The search concerned 9 crystals of space group P4/nmm. An elastic constant C13 of 21 GPa, with a tolerance of 1 GPa, was to be found, and the candidates were calculated one at a time at the PET-OMat-S+D3(BJ) level with UPET 0.3.1. The candidates are listed below together with their mean nearest-neighbour distance, taken from earlier calculations.

| candidate | mean nearest-neighbour distance (Å) |
|---|---|
| CsMgSb | 3.214 |
| Bi2S2O | 2.509 |
| RbMgSb | 3.172 |
| LaClO | 2.624 |
| KCdP | 2.923 |
| RbCdP | 2.960 |
| Bi2Te2O | 2.729 |
| CaLiSb | 2.906 |
| Bi2Se2O | 2.593 |

The selection is guided by earlier results for crystals of space group P4/nmm, in which a larger mean nearest-neighbour distance mostly went with a lower elastic constant C13.

For RbMgSb, calculated first, the result was 14 GPa.

A result below the target was obtained, so RbCdP was selected, having a smaller mean nearest-neighbour distance of 2.960 Å. The calculation gave 17 GPa.

Drawing a straight line through the previous two results pointed to a mean nearest-neighbour distance of about 2.677 Å. Among those left, Bi2Te2O (2.729 Å) was closest. Its result was 46 GPa.

A linear estimate from the last two results placed the target at a mean nearest-neighbour distance of about 2.928 Å. The nearest candidate left was KCdP (2.923 Å), which gave 20 GPa.

This crystal meets the tolerance and is recorded as the result of the search, which required four runs.